**Crystals that contain platinum: selection by density of states near the Fermi level**

Task: find which of 11 crystals that contain platinum has a density of states near the Fermi level of 0.57 states/eV per atom, within 0.02 states/eV per atom. The density of states near the Fermi level is calculated for one candidate at a time with HSE12 in the unnamed plane-wave code.

Candidates and their known mean atomic masses:

| candidate | structure | mean atomic mass (u) |
|---|---|---|
| Fe2PtPb | F-43m | 128 |
| AgPt | P4/nmm | 151 |
| PtRh | P4/nmm | 149 |
| Fe2PtSn | F-43m | 106 |
| TiAlPt2 | P4/mmm | 116 |
| TiCu4Pt | F-43m | 83 |
| PtRu | P4/nmm | 148 |
| Fe2PtSi | F-43m | 84 |
| Pt2B | Pnnm | 134 |
| GaFe2Pt | F-43m | 94 |
| Pt4Mo | I4/m | 175 |

The choice of candidates follows a trend seen earlier for crystals that contain platinum. Where the mean atomic mass is higher, the density of states near the Fermi level is mostly higher as well.

The search begins with PtRu, for which the result is 0.51 states/eV per atom. Too low. Moving to a higher mean atomic mass, AgPt (151 u) is calculated and yields 0.36 states/eV per atom. Contrary to the guiding rule, AgPt is further from the target. Other factors besides mean atomic mass are involved, and the search goes on. Since the result is below target, Pt4Mo is chosen for its higher mean atomic mass of 175 u. It gives 0.57 states/eV per atom. This is the crystal that was looked for, and the search ends.